**Tuning the lattice parameter c of Au2SnPbO4 (P-3m1) by pressure**

This entry determines, by MACE-MPA-0 calculations in MACE 0.3.16, the pressure at which Au2SnPbO4 (P-3m1) attains a lattice parameter c of 12.30 Å within 0.01 Å. The available settings are limited to 0, 2.5, 5 and 10 GPa. No other settings can be run.

The run at 0 GPa comes first and gives 12.45 Å. So far the result is too high. It is known that pressure usually shortens the lattice parameters. This points me to 5 GPa, and that run gives 12.30 Å. This is within the tolerance, so I stop here.